# ZrTiAl2Sb2 (F222): setting the lattice parameter b by share of Sb replaced by As

The goal is the share of Sb replaced by As at which ZrTiAl2Sb2 (F222) has a lattice parameter b of 9.191 Å, to within 0.005 Å. Runs use SevenNet-l3i5 in SevenNet. Runs are only possible at the settings 0, 8.33, 12.5 and 25 %.

A first run at 0 % yields 9.226 Å. 12.5 % is tried next and gives 9.178 Å. It was the only direction left, because the first run used an extreme setting and its value was too high. A straight line through the last two runs reaches the target at about 9.1 %. The nearest available setting is 8.33 %, which gives 9.194 Å. The result lies within the tolerance, and the search ends after three runs.